**Finding the biaxial strain in the (0001) plane that gives Zr3Ge3N8 (R3) a chosen band gap**

At which biaxial strain in the (0001) plane does the band gap of Zr3Ge3N8 (R3) come to 1.01 eV, within 0.01 eV? Calculations with PBE in GPAW answer this. Runs are available only at the following settings: 0, +0.8, +1.6 and +2.4 %.

The first calculation is done at 0 % and comes out at 1.13 eV. A first run at the edge of the range gave too high a value. There is nothing further out to try, so the search moves inward to +0.8 %, which yields 1.07 eV. The last two runs, joined by a straight line, give an estimate of about +1.60 %. The next run therefore goes to +1.6 %, the nearest available setting, giving 1.01 eV. That is within the tolerance of the target, so the search ends after three runs in total.